Screening crystals that contain zinc by minimum direct gap

Among 12 crystals that contain zinc, which one reaches a minimum direct gap of 2.54 eV, to within 0.10 eV? Candidates are calculated one by one with HSE06 in VASP 6.6.1. The crystal structures had been relaxed with PBE before these calculations.

Here is the mean atomic mass of each candidate, known beforehand.

```
candidate   structure  mean atomic mass (u)
Zn5Se3S2        I-4m2                 62.79
ZnHg2S3          P3m1                 93.79
Zn4HgTeSe4       Imm2                 90.56
Zn5TeSe2S2      I-4m2                 67.66
Li2ZnSnSe4        I-4                 64.23
ZnIn6GeN8        P3m1                 58.69
Li2ZnO2        P2_1/c                 22.25
Li6ZnO4      P4_2/nmc                 15.55
TiZnTl2S4        C2/m                 81.28
La2ZnNiO6         R-3                 49.79
MgZnO2            R3m                 30.42
MgZnW2O8           P2                 48.78
```

The choice is guided by earlier results for crystals that contain zinc. In these, crystals with a higher mean atomic mass mostly have a smaller minimum direct gap. I start with Li2ZnSnSe4, which gives 2.43 eV. Too low, so I pick ZnIn6GeN8, whose mean atomic mass is lower at 58.69 u. Its result is 0.58 eV. The result for ZnIn6GeN8 moved away from the target, against the rule of thumb, so mean atomic mass is not all that matters. The search continues. Since the value is too low, a lower mean atomic mass is needed. Li2ZnO2 has 22.25 u and gives 3.89 eV. A straight line through the last two results puts the target at a mean atomic mass of about 37.11 u. Of those left, MgZnO2 comes nearest (30.42 u). It gives 3.08 eV. Since the value is too high, a higher mean atomic mass is needed. MgZnW2O8 has 48.78 u and gives 4.35 eV. The result for MgZnW2O8 goes against the guide, so mean atomic mass cannot be the only factor. The search continues from here. Since the value is too high, a higher mean atomic mass is needed. La2ZnNiO6 has 49.79 u and gives 2.51 eV. The search is complete after six runs, since this crystal is the one that was looked for.